The question is which of 10 films that contain zinc has an ionisation energy of 4.749 eV, within 0.100 eV. I calculate the ionisation energy with PBEsol in Quantum ESPRESSO, one candidate at a time. Earlier calculations give the band gap for each candidate, listed below.

| candidate | crystal structure | film | band gap (eV) |
|---|---|---|---|
| Mg3Zn2O5(001) | Immm | 7.5 Å | 0.95 |
| ZnS(11-20) | R3m | 5.7 Å | 2.65 |
| BaZnF4(110) | Cmc2_1 | 12.1 Å | 4.54 |
| ZnHg2Te2S(010) | Imm2 | 4.4 Å | 1.00 |
| MgZnCdO3(100) | Imm2 | 5.0 Å | 1.15 |
| BaSrZnAs2(11-20) | P3m1 | 8.7 Å | 0.87 |
| ZnCd4Te4Se(11-20) | R3m | 4.5 Å | 1.98 |
| YZnPO(11-20) | R-3m | 3.8 Å | 1.81 |
| Mg4ZnO5(110) | I4/mmm | 8.5 Å | 2.59 |
| LaZnSbO(100) | P4/nmm | 4.2 Å | 0.53 |

For films that contain zinc, earlier results show the band gap and the ionisation energy mostly rising together. I use this to pick the next candidate.

For BaZnF4(110), the first candidate, the ionisation energy comes out at 6.137 eV.

Too high, so I move to a smaller band gap. ZnS(11-20) has 2.65 eV and comes out at 6.137 eV.

That is too high, so I take a crystal with a smaller band gap next: BaSrZnAs2(11-20), whose band gap is 0.87 eV. It gives 3.726 eV.

From the last two results, a straight line gives about 1.63 eV for the band gap. I take YZnPO(11-20) (1.81 eV), the nearest candidate left, and get 4.771 eV.

This meets the target 4.749 eV within the tolerance, and the search ends with this crystal.